**Finding the share of Te replaced by S that gives WMo3Te8 (Pmm2) a chosen formation energy**

The question here is at which share of Te replaced by S the formation energy of WMo3Te8 (Pmm2) reaches -0.38 eV/atom, to within 0.04 eV/atom. We answer it with rev-vdW-DF2 calculations in VASP. Runs were not possible at arbitrary settings. We could use 0, 25, 75 and 100 % and no others.

We begin at 75 % and obtain -0.79 eV/atom. This is too low, and a single run does not tell us which way to go. So we make a second run, at 0 %, which gives -0.21 eV/atom. Assuming the result changes linearly through the last two runs, the target lies at about 22 %. Using the nearest possible setting, 25 %, we obtain -0.38 eV/atom. The value is within the tolerance, which completes the search after three runs.